### Adjusting the volume per atom of ZnCd4Se2S3 (Imm2) by varying the share of Cd replaced by Mg

The task is to find the share of Cd replaced by Mg at which ZnCd4Se2S3 (Imm2) has a volume per atom of 25.36 Å³, allowing a deviation of 0.10 Å³. To do so, we perform calculations with r2SCAN in VASP 6.6.1. The available settings are limited to 0, 37.5, 50, 87.5 and 100 %, and the answer must be sought among these.

A first calculation is made at 87.5 %. The result is 23.51 Å³. Because the value is too low and one run gives no sense of direction, we make a second run, at 37.5 %. This gives 24.54 Å³. The last step went in the right direction but not far enough, so we go further, to 0 %. This gives 25.39 Å³. Since this value is close enough to the target of 25.36 Å³, the search is complete. It took three runs. Interpolating between the calculated points, we expect exactly 25.36 Å³ at about 1.3 %.

The table below lists all the runs described above, in the order in which they were carried out.

```
share replaced (%)  volume per atom (Å³)
87.5                               23.51
37.5                               24.54
0                                  25.39
```